For Pd3PtSi2Ge2 (Pm), the aim is a lattice parameter c of 6.152 Å within 0.006 Å, reached by varying the share of Pd replaced by Ir. The runs use MACE-MPA-0 in MACE. Runs can be carried out at 0, 33.3, 66.7 and 100 %, and at no other setting.

Starting at 0 %, the calculation returns 6.293 Å.

The value from the first run, made at the end of the available range, is too high. The search accordingly moves to the settings that remain on one side, beginning with 33.3 %, which gives 6.186 Å.

Continuing in the same direction, the next run at 66.7 % gives 6.156 Å.

With the result inside the tolerance, the search is complete after three runs.